Using PBEsol in the unnamed plane-wave code, we search for the strain along [100] under uniaxial stress that gives Fe2CoNi (P4/mmm) a maximum atomic spin moment of 2.533 μB, within 0.003 μB. The settings available for the runs were -2.25, -1.5, -0.75 and 0 %, and no others.

Our first run is at −2.25 %, and it comes out at 2.444 μB. With the first run at an extreme setting and its value too low, every remaining setting lies on one side of it. Of these, we take −0.75 % next, and it gives 2.524 μB. The last step went the right way but not far enough, so we go further, to 0 %. It gives 2.539 μB. Between the neighbouring settings −0.75 % and 0 %, the result passes from one side of 2.533 μB to the other, yet neither value is within the tolerance. We therefore keep 0 %, which gives 2.539 μB. A straight line through the two results suggests that the target would be met at about −0.30 %.